Question: at which pressure does the minimum direct gap of Si2GeN4 (Pm) come to 5.41 eV, within 0.03 eV? I answer it with HSE06@PBE calculations in GPAW 26.7.0. The structures were relaxed beforehand with PBE. Runs are possible at 0, 5, 10 and 20 GPa only.

I start at 20 GPa. It gives 5.84 eV.

Since the first run sat at an extreme setting and gave too high a value, only one direction is left to search. The next run used 5 GPa. It gave 5.40 eV.

This is close enough to 5.41 eV. The search ends after two runs.

If interpolated between runs, 5.41 eV falls at about 5.34 GPa.